Goal: a mean nearest-neighbour distance of 2.261 Å (tolerance 0.002 Å) for Sc3In2N5 (R-3m), by adjusting the biaxial strain in the (0001) plane. Method: PBE in VASP 6.6.1. Calculations can be carried out at -1.5, -0.75, 0, +0.75 and +1.5 % and at no other setting.

At 0 %, the first result was 2.279 Å. The last value was too high. Because stretching a crystal usually moves its atoms apart, I chose −0.75 % for the next run, and it gave 2.271 Å. A straight line through the last two runs reaches the target at about −1.69 %. The nearest available setting is −1.5 %, which gave 2.262 Å. The result lies within the tolerance of the target, so no further runs are needed.